**Which of the crystals that contain tin comes closest to a target longitudinal speed of sound**

Which of these 11 crystals that contain tin has a longitudinal speed of sound of 4.8 km/s, give or take 0.2 km/s? One candidate at a time, PBEsol calculations in VASP answer that. The table below lists the volume per atom of each candidate, as known from earlier calculations.

\begin{tabular}{lrr}
\hline
candidate & structure & volume per atom (Å³) \\
\hline
RbLaSn2O6 & P4/mmm & 13.560 \\
SiGeSn2O8 & Pm & 10.373 \\
Ge2SnTe3 & P3m1 & 27.853 \\
SiSn2N4 & spinel & 11.405 \\
Mg4ZnSnO6 & P-3m1 & 10.369 \\
ZrHf2SnO8 & Pmmm & 12.425 \\
Mg2SiSnAs4 & I-4 & 25.432 \\
CdSnSb2 & P3m1 & 34.405 \\
SiGe2SnO8 & P2 & 9.501 \\
SnPb2Se2S & Immm & 26.837 \\
SiSn & I2\_12\_12\_1 & 26.588 \\
\hline
\end{tabular}

For crystals that contain tin, earlier results suggest that a larger volume per atom usually comes with a lower longitudinal speed of sound, so the choice follows that trend. First up is SiSn2N4, which gives 7.8 km/s. To bring the value down, SiSn is next, as its volume per atom is larger (26.588 Å³). The result is 4.9 km/s. This crystal matches 4.8 km/s within tolerance, which ends the search.